This memo records a search among 11 crystals that contain tin for a Young's modulus of 76.9 GPa within 5.0 GPa, calculating one candidate at a time with MACE-MPA-0 in MACE 0.3.16.

Volume per atom for each candidate, from earlier calculations:

```
candidate       structure  volume per atom (Å³)
LiNiSn2             P-3m1                  20.5
La3Sn2N3O4           Immm                  14.8
Si3Sn3N8               Pm                  13.6
CoNi3Cu2Sn2            Pm                  13.3
Ni3Ag3Sn2           P-6m2                  16.1
Si4Ge3Sn2Pb2C5         Pm                  17.7
Hf4TiSiGeSnO16       Pmmm                  11.4
Mn2NiSnO6              R3                  11.1
SiGe4SnN8              Pm                  13.0
Si3Ge2Sn3C4            Cm                  16.7
LiAg2Sn          P4_2/mmc                  18.8
```

Earlier results for crystals that contain tin show that a larger volume per atom mostly goes with a lower Young's modulus. This guides the choice among crystals that contain tin.

The search starts with CoNi3Cu2Sn2, which gives 136.8 GPa.

The result is above the target, so the next candidate has a larger volume per atom: Ni3Ag3Sn2, at 16.1 Å³. It gives 84.6 GPa.

A straight line through the last two results places the target at a volume per atom of about 16.5 Å³. Of the remaining candidates, Si3Ge2Sn3C4 is nearest, at 16.7 Å³, and gives 90.3 GPa.

The result for Si3Ge2Sn3C4 moved away from the target, contrary to the rule of thumb. The volume per atom is therefore not the only factor. The search continues. To bring the value down, a crystal with a larger volume per atom is taken: Si4Ge3Sn2Pb2C5, at 17.7 Å³. Its result is 78.0 GPa.

This is the crystal sought, and the search ends.